Ti (P6/mmm): the biaxial strain in the (10-10) plane that gives a volume per atom of 16.79 Å³ within 0.04 Å³ is sought. Each run uses PET-OMAD-S in UPET 0.3.1. Runs are possible only at 0, +1, +2 and +3 %.

The starting run, at 0 %, yields 16.45 Å³.

Current result: too low. Because stretching a crystal usually gives it more volume, +2 % is the setting to try next. The run gives 16.91 Å³.

The results at 0 % and +2 % lie on either side of the target. +1 % gives 16.69 Å³.

The search ends without a match. The target of 16.79 Å³ falls between the results for +1 % and +2 %, two neighbouring settings, and both miss the tolerance. +1 % comes closest, with 16.69 Å³. Linear interpolation puts the target near +1.5 %.